The target is a mean nearest-neighbour distance of 2.096 Å for SrCuO2 (Cmcm), with a tolerance of 0.001 Å. We vary the strain along [010] under uniaxial stress and calculate each setting with r2SCAN+rVV10 in the unnamed code. Keep in mind that calculations can be run only at -2, -1, 0, +1 and +2 %, so the answer has to be one of these settings.

Our starting point is +1 %, which gives 2.098 Å. The result so far is too high, and stretching a crystal usually moves its atoms apart. On that basis the search continues with 0 %, which returns 2.095 Å.

This meets the target of 2.096 Å within the tolerance, so no further runs are needed. If we interpolate between the runs, the setting for exactly 2.096 Å comes out at about +0.33 %.